Task: among 11 crystals of space group Fmmm, find one with a maximum zone-centre phonon frequency without LO shift of 274 cm⁻¹, within 6 cm⁻¹. Each candidate is calculated in turn with PBE in the unnamed plane-wave code. The volume per atom of every candidate is known from earlier calculations. Here they are.

```
candidate  volume per atom (Å³)
Mn7FeNi8                  12.34
TaW2                      16.70
Rb2Bi3                    44.64
ZrNb2                     19.61
Ta2Mo3                    16.70
Nb2W3                     16.79
W2MoSi6                   13.64
GeSn                      24.13
ZrTa2                     19.64
W5Mo2                     16.04
Fe3Ni2                    11.42
```

Earlier results for crystals of space group Fmmm help here. In these, the maximum zone-centre phonon frequency without LO shift is mostly lower when the volume per atom is larger.

Start with Nb2W3. The result is 224 cm⁻¹.

This is too low, so we need a smaller volume per atom. Mn7FeNi8 has 12.34 Å³. Its result is 277 cm⁻¹.

This crystal matches the target. The search ends.